Among 11 crystals of the Cu3Au type, we look for one with a minimum optical phonon frequency of 51.82 cm⁻¹, within 4.00 cm⁻¹. The minimum optical phonon frequency is calculated with PBEsol using VASP 6.6.1, for one candidate after another. Each candidate's volume per atom has been calculated before, and the values are summarised below.

```
candidate,volume per atom (Å³)
SrPb3,30.14
YAu3,19.53
HfIr3,15.07
LiAu3,15.80
YSn3,25.06
ZrIr3,15.24
VMn3,11.01
ZrCo3,12.50
CaTl3,27.07
CoAu3,15.57
TiIr3,14.09
```

Earlier results for crystals of the Cu3Au type show that those with a larger volume per atom mostly have a lower minimum optical phonon frequency, and this guides the choice of candidates.

1. The search starts with YSn3, which gives 76.70 cm⁻¹.
2. This is too high, so a crystal with a larger volume per atom comes next: SrPb3, with 30.14 Å³. It gives 15.32 cm⁻¹.
3. A linear estimate from the two most recent results suggests a volume per atom of roughly 27.12 Å³. The closest candidate left is CaTl3, at 27.07 Å³, which yields 52.27 cm⁻¹.

That is close enough to 51.82 cm⁻¹, and the search ends with this crystal.